## ZrZnN2 (P3m1): steering its electronic permittivity with the share of Zr replaced by Ti

At which share of Zr replaced by Ti does the electronic permittivity of ZrZnN2 (P3m1) reach 10.779, to within 0.100? Calculations with r2SCAN in the unnamed code answer the question. The available runs cover 0, 33.3, 66.7 and 100 % and nothing in between.

At 33.3 %, the first calculation yields 8.605. To see which way the value moves after a first result that is too low, we add a run at 66.7 % and obtain 9.647.

Since the last step helped but fell short, the next run is at 100 %, further in the same direction. It returns 10.738. With the target reached within the tolerance, no further runs are needed. In total the search took three runs.